Problem: from 11 crystals that contain vanadium, find a crystal with a density of states near the Fermi level of 0.654 states/eV per atom (tolerance 0.020 states/eV per atom). The density of states near the Fermi level is computed with MS-PBEl in VASP 6.6.1 for one candidate at a time. The table below gives the volume per atom of every candidate, taken from earlier calculations.

```
candidate	volume per atom (Å³)
V2Sn (I4/mmm)	15.714
Ta2VCN2 (Pm)	10.911
Ta2VN3 (R32)	10.118
V3WSi2C2 (P3m1)	11.678
VW2N3 (R32)	9.697
NbVN2 (P3m1)	11.900
V2Al (I4/mmm)	14.212
V3Al2WC2 (P3m1)	12.275
V2Si3Ge (Amm2)	13.115
V2Ga (I4/mmm)	13.813
Ti2VSi2 (P4/mbm)	14.585
```

Earlier results for crystals that contain vanadium show that those with a larger volume per atom mostly have a higher density of states near the Fermi level. This guides the choice of candidates.

We start with Ti2VSi2, which gives 0.509 states/eV per atom.

Since the value falls short of the target, we turn to a crystal with a larger volume per atom, V2Sn (15.714 Å³). Its result is 0.658 states/eV per atom.

The search ends here after two runs: this crystal meets the target.